To determine the biaxial strain in the (111) plane at which AlAs (zinc blende) attains a volume per atom of 23.06 Å³, within 0.06 Å³, a series of MACE-MPA-0+D3(BJ) calculations was carried out in MACE. Calculations are available only at -2, -1, 0, +1 and +2 %, so the search is confined to these settings.

The value obtained at 0 %, the starting point, is 22.76 Å³. Because stretching a crystal usually gives it more volume, a result that is too low points to the side of the range where +2 % lies, and the run at that setting gave 23.34 Å³.

From the last two runs, a linear estimate puts the target at roughly +1.0 %. The closest setting that can be used is +1 %, where the value is 23.05 Å³. This lies within the tolerance, and the search ended there.